To find the biaxial strain in the (001) plane at which the mean nearest-neighbour distance of MgZn3O4 (I-42m) comes to 1.974 Å, give or take 0.001 Å, I did a series of PET-OMAD-S runs in UPET. I have -1.5, -0.75, 0, +0.75 and +1.5 % to choose from when setting up runs, and nothing in between.

Starting at 0 %, I get 1.971 Å. The result so far is too low. Since stretching a crystal usually moves its atoms apart, I moved to +1.5 %, which gives 1.976 Å.

From a linear estimate over the last two runs, the target should be near +0.90 %. The nearest setting I can use is +0.75 %: 1.974 Å. This lies within the tolerance, which ends the search after three runs.